# Finding the biaxial strain in the (11-20) plane that gives SiGe (wurtzite) a target mean nearest-neighbour distance

The aim is to find the biaxial strain in the (11-20) plane that brings the mean nearest-neighbour distance of SiGe (wurtzite) to 2.3919 Å, within 0.0030 Å. Each run is a PBEsol calculation in VASP. For reference, the available settings are -2.4, -1.2, 0, +1.2 and +2.4 %, and no others.

We begin at −2.4 %, which gives 2.3573 Å. A value that is too low calls for a change of setting, and stretching a crystal usually moves its atoms apart. The next choice is −1.2 %, with a result of 2.3736 Å. A linear estimate from the last two runs puts the target near +0.1 %. The closest setting that can be used is 0 %, and it gives 2.3930 Å. The value is now close enough to 2.3919 Å, and the search ends after three runs.